This section asks which biaxial strain in the (001) plane gives Si4Ge5Pb (I-4m2) a volume per atom of 23.837 Å³, within 0.060 Å³. Each run is a PBE calculation in the unnamed code. Runs can be carried out at -2, -1, 0, +1 and +2 % but not in between or beyond these settings.

At +2 %, the starting point, the result is 24.457 Å³.

It is well established that stretching a crystal usually gives it more volume. With the current value too high, the sensible next choice is 0 %, and it yields 23.870 Å³. That is within the tolerance, so the search stops here.